Finding the biaxial strain in the (0001) plane that gives MoS2 (P6_3/mmc) a chosen band gap

At which biaxial strain in the (0001) plane does the band gap of MoS2 (P6_3/mmc) reach 1.279 eV within 0.020 eV? Determined by calculations with GLLB-SC in GPAW. The structures used had been relaxed with PBE+D3(BJ). Of all settings, only -3, -1.5, 0, +1.5 and +3 % can be used for runs.

The first run, at +3 %, gives 0.747 eV. With the value from the extreme setting too low, the search moves inward to 0 %, which gives 1.223 eV. Still short of the target after a step the right way. At -1.5 %, further on, the result is 1.268 eV. The search is complete after three runs, as this result lies within tolerance.